## Candidate films that contain sulfur for a prescribed ionisation energy

We seek a crystal with an ionisation energy of 5.21 eV, within 0.06 eV, among 13 films that contain sulfur. Each candidate is calculated in turn with PBE, using VASP 6.6.1.

Earlier calculations give the band gap of each candidate. The values are listed below.

```
candidate           crystal structure                     film  band gap (eV)
Cd2HgSeS2(11-20)                 P3m1                    8.5 Å           1.20
HfPbS3(010)                      Pnma                    5.7 Å           1.73
InCuSeS(010)                       Cc                   12.2 Å           0.49
CsLuS2(11-20)                    R-3m                    4.0 Å           2.85
ZnSO4(100)                        I-4                    5.0 Å           4.24
Zn3TeS2(10-10)                      –  10 Å, Te at the surface           0.84
LaAgSO(100)                    P4/nmm                   16.4 Å           1.12
PbSnS2(10-10)                    R-3m                    4.8 Å           0.85
ZnS2(001)                        Pa-3                   12.0 Å           1.39
Ge2TeS(010)                        Cm                    4.0 Å           1.04
Cd2SeS(11-20)                       –   8 Å, Se at the surface           1.78
Zn3Cd2Te2S3(11-20)                R3m                    8.4 Å           1.49
Hf2SN2(11-20)                P6_3/mmc                    3.6 Å           1.35
```

Among films that contain sulfur, the band gap and the ionisation energy mostly rise together, according to earlier results. The search uses this relation. HfPbS3(010) is calculated first. The result is 5.76 eV. Too high a value calls for a smaller band gap. The candidate LaAgSO(100), with 1.12 eV, is calculated next and gives 4.01 eV. A straight line through the last two results puts the target at a band gap of about 1.54 eV. Of the remaining candidates, Zn3Cd2Te2S3(11-20) comes nearest, with 1.49 eV. It gives 5.40 eV. Fitting a straight line through the last two results points to a band gap of about 1.44 eV. ZnS2(001) is the closest candidate left, at 1.39 eV, and gives 5.17 eV. It meets the target of 5.21 eV within the tolerance. The search ends after four runs.